**Matching a density of states near the Fermi level within crystals that contain copper**

We search 14 crystals that contain copper for a density of states near the Fermi level of 0.29 states/eV per atom within 0.02 states/eV per atom, running rev-vdW-DF2 in Quantum ESPRESSO for one candidate after another.

For each candidate, the mean nearest-neighbour distance is already known from previous calculations:

| candidate | structure | mean nearest-neighbour distance (Å) |
|---|---|---|
| ZnCuO2 | P4mm | 1.968 |
| CuGe2SnO5 | P3m1 | 2.021 |
| CuBr2 | C2/m | 2.422 |
| Cu2Au | CdI2 type | 2.564 |
| CuPbTeS | R3m | 2.430 |
| Al2CuSnS5 | P3m1 | 2.450 |
| Cu2GeSnO4 | Cm | 1.987 |
| CuSnO2 | P4mm | 2.029 |
| HfCu2SnO4 | Cm | 2.104 |
| Cu2SnPbSe5 | P3m1 | 2.643 |
| ZnCu2WO4 | P4/mmm | 2.070 |
| CdCuH2F2 | Cmmm | 1.910 |
| Cu2SeS | P4mm | 2.335 |
| Al2CuPbS5 | P3m1 | 2.469 |

Previous results for crystals that contain copper show mean nearest-neighbour distance and density of states near the Fermi level rising together in most cases, with a larger mean nearest-neighbour distance usually paired with a higher density of states near the Fermi level. This guides the selection.

We start with ZnCu2WO4. Its density of states near the Fermi level comes out as 0.51 states/eV per atom. Since the value is too high, we choose CdCuH2F2, whose mean nearest-neighbour distance is smaller at 1.910 Å. The result is 0.24 states/eV per atom. A linear estimate from the last two results points to a mean nearest-neighbour distance near 1.940 Å. The closest remaining candidate is ZnCuO2, at 1.968 Å, with a result of 0.22 states/eV per atom. Contrary to the rule of thumb, ZnCuO2 moved the result away from the target. The mean nearest-neighbour distance alone does not decide. Since the value is too low, we choose CuSnO2, whose mean nearest-neighbour distance is larger at 2.029 Å. The result is 0.30 states/eV per atom. With this result, the sought crystal is found and the search is complete.